**Selecting among crystals of space group R-3m that contain carbon by basal-plane Drude plasma energy**

Among 11 crystals of space group R-3m that contain carbon, we searched for one with a basal-plane Drude plasma energy of 6.08 eV, within 0.08 eV, calculating the basal-plane Drude plasma energy with PBEsol in VASP 6.6.1 for one candidate at a time.

Values of the volume per atom from earlier calculations were available for all candidates and are given below.

| candidate | volume per atom (Å³) |
|---|---|
| Nb2AlC | 14.555 |
| TiAlC2 | 9.797 |
| Nb2GaC | 14.296 |
| ZrVC2 | 10.650 |
| HfNbC2 | 11.550 |
| VMoC2 | 9.468 |
| ZrTaC2 | 11.764 |
| ZrHfC2 | 12.474 |
| La2CF | 18.890 |
| TiTaC2 | 10.473 |
| Hf2AlC | 16.250 |

Previous results on crystals of space group R-3m that contain carbon showed the volume per atom and the basal-plane Drude plasma energy mostly moving in opposite directions, those with a larger volume per atom having a lower basal-plane Drude plasma energy. This guided the search. For VMoC2, calculated first, the basal-plane Drude plasma energy came out as 6.80 eV. This result was too high, so a crystal with a larger volume per atom was taken next: HfNbC2, with 11.550 Å³, gave 5.65 eV. A linear estimate based on the last two results gave a volume per atom of about 10.772 Å³. The candidate ZrVC2, with 10.650 Å³, was closest and resulted in 4.16 eV. Contrary to the guiding tendency, the result for ZrVC2 moved away from the target. Factors other than the volume per atom evidently played a role, and the search continued. As the result was too low, TiAlC2 followed, with a smaller volume per atom of 9.797 Å³. It gave 6.20 eV. A straight line through the last two results placed the target at a volume per atom of about 9.847 Å³. Of the remaining candidates, TiTaC2 came closest, with 10.473 Å³, and gave 6.13 eV. The search among crystals ended here, as this candidate matched the target within the tolerance.